**Finding the pressure that sets the density of YNbO4 (I-4m2)**

For YNbO4 (I-4m2) we seek the pressure that brings its density to 4.79 g/cm³, allowing a tolerance of 0.02 g/cm³. The calculations are run with PBEsol in VASP 6.6.1. The settings at which a run can be made are 0, 4, 8 and 12 GPa, and none besides.

We begin at 0 GPa and obtain 4.68 g/cm³. It is known that pressure raises the density. With the present result too low, that points us towards 4 GPa, and the calculation there gives 4.79 g/cm³. We are within the tolerance, so the search is complete.